Crystals that contain magnesium: screening by band gap

Goal: find, among 14 crystals that contain magnesium, a crystal whose band gap is 1.98 eV within 0.10 eV. Calculations use PBEsol in SIESTA 5.4.2, one candidate at a time. For the structures, a prior PBE relaxation was used. Known mean atomic mass for all candidates:

```json
[
  {"candidate": "Mg3CdO4", "structure": "C2/m", "mean atomic mass (u)": 31.2},
  {"candidate": "Mg4ZnPd", "structure": "C2/m", "mean atomic mass (u)": 44.8},
  {"candidate": "Mg2CdO3", "structure": "P-3m1", "mean atomic mass (u)": 34.8},
  {"candidate": "MgZnSi2N4", "structure": "P2/m", "mean atomic mass (u)": 25.2},
  {"candidate": "CaMgPt6O8", "structure": "Pm-3", "mean atomic mass (u)": 85.2},
  {"candidate": "CaMgH4", "structure": "P2_1/m", "mean atomic mass (u)": 11.4},
  {"candidate": "MgZrAl2O6", "structure": "R32", "mean atomic mass (u)": 26.5},
  {"candidate": "MgWO4", "structure": "P2/c", "mean atomic mass (u)": 45.4},
  {"candidate": "Mg4SiGe3N8", "structure": "P1", "mean atomic mass (u)": 28.5},
  {"candidate": "MgO", "structure": "rock salt", "mean atomic mass (u)": 20.2},
  {"candidate": "SrCa2MgPb2", "structure": "Pmn2_1", "mean atomic mass (u)": 101.1},
  {"candidate": "CaMgV2P4", "structure": "P4/mmm", "mean atomic mass (u)": 36.3},
  {"candidate": "MgNb2O6", "structure": "P-42_1m", "mean atomic mass (u)": 34.0},
  {"candidate": "Mg3Zn4CdO8", "structure": "Pm", "mean atomic mass (u)": 35.9}
]
```

Among crystals that contain magnesium, a higher mean atomic mass has mostly gone with a smaller band gap in earlier results, so the choice is made with that in mind. First candidate: MgNb2O6, with a band gap of 2.36 eV. The result lies above the target, so the search moves to a higher mean atomic mass. CaMgV2P4, at 36.3 u, gives 0.00 eV. Below target, so the next pick is Mg2CdO3, whose mean atomic mass, 34.8 u, is lower. Result: 1.84 eV. Ending the search at this point. The runs made so far, read together with the search rule, place the mean atomic mass of the wanted crystal between 34.0 u and 34.8 u. No candidate left untried has a mean atomic mass in that interval. The nearest we came was Mg2CdO3's value of 1.84 eV.